### The strain along [1-100] under uniaxial stress at which HfSeS (P3m1) reaches a given band gap

The runs below search for the strain along [1-100] under uniaxial stress that gives HfSeS (P3m1) a band gap of 0.544 eV, allowing 0.001 eV either way. They were done with PBE+D3(BJ) in GPAW. The data set contains runs for -1.5, -0.75, 0, +0.75 and +1.5 %, and for no other settings.

The first setting tried is 0 %, and the result is 0.542 eV. Too low so far. A second point is needed to find the direction, and the run at −1.5 % gives 0.375 eV. This step went the wrong way. Trying +1.5 %, on the other side, gives 0.546 eV. The results at 0 % and +1.5 % enclose the target. The run at +0.75 %, between them, gives 0.544 eV. The result is within the tolerance, so the search stops here.